Thickness of a film with (11-20) faces as a control on the ionisation energy of Mg2BrCl3 (P-6m2)

Using PBEsol in GPAW, the thickness of a film with (11-20) faces is varied until the ionisation energy of Mg2BrCl3 (P-6m2) lies within 0.008 eV of 6.680 eV. Only the settings 4.3, 6.5, 8.6 and 10.8 Å were available for the runs.

Starting at 4.3 Å, the calculation gives 7.042 eV. With the first setting already at the limit of the range and its result too high, every remaining candidate lies on one side. Next in line is 6.5 Å, with a result of 6.679 eV. With this value inside the tolerance, the search stops after two runs.